To find the strain along [110] under uniaxial stress at which TaNbC2 (P4/mmm) had a density of 10.809 g/cm³, within 0.008 g/cm³, a series of PET-OMat-S calculations was run in UPET. Only the settings -0.75, 0, +0.75 and +1.5 % were available for the runs.

The first value obtained, at 0 %, was 10.917 g/cm³. Because stretching a crystal usually lowers its density, and the value obtained so far was too high, the appropriate next setting was +1.5 %. It gave 10.813 g/cm³. This met the target within the tolerance, which concluded the search.